**Selecting one of the crystals that contain caesium by its effective hole mass**

Our task is to find, among 13 crystals that contain caesium, a crystal whose effective hole mass equals 0.551 mₑ within 0.090 mₑ. Calculations with r2SCAN in GPAW are carried out for one candidate at a time.

Earlier work has established the band gap of all candidates. The values are as follows.

```
candidate          structure  band gap (eV)
CsBiF4                  R-3m          5.137
CsTlCl3                Fm-3m          1.231
Cs3AuTe             P6_3/mmc          2.287
CsMgI3              P6_3/mmc          3.749
CsAu               CsCl type          1.271
CsKMgTe2               P-4m2          1.805
Cs3IBr2                P-6m2          4.271
CsICl2                  R-3m          2.545
CsKSn2P2                P3m1          0.989
Cs2LiVS4                Fddd          1.875
Cs2SiCl3F3              Fmm2          5.325
Cs3KAu4                Im-3m          0.548
CsCaH3      cubic perovskite          3.654
```

For crystals that contain caesium, earlier results indicate that the effective hole mass is mostly larger where the band gap is larger. The choice of candidate is guided accordingly.

For CsICl2, the first candidate, the effective hole mass is found to be 1.475 mₑ. Since the value is too high, the next candidate should have a smaller band gap. We choose CsKSn2P2 (0.989 eV), which gives 0.467 mₑ. This crystal is therefore the one sought, and the search ends here.